Which strain along [100] under uniaxial stress gives TiNbN2 (P4/mmm) a volume per atom of 10.161 Å³, within 0.007 Å³? Runs with PBE in Quantum ESPRESSO 7.5 are carried out until this is settled. Runs are available at -2, -1, 0, +1 and +2 % and at no other settings.

The first run, at 0 %, gives 10.239 Å³. The value obtained so far is too high. Since stretching a crystal usually gives it more volume, the next run uses -1 %, which gives 10.205 Å³. According to a straight line through the last two points, the target lies at roughly -2.3 %. At -2 %, the nearest available setting, the value is 10.165 Å³. This result lies within the tolerance of the target, and the search ends here.

The following table records each of the preceding runs, arranged in the order in which they were made.

\begin{tabular}{lr}
\hline
strain (\%) & volume per atom (Å³) \\
\hline
0 & 10.239 \\
-1 & 10.205 \\
-2 & 10.165 \\
\hline
\end{tabular}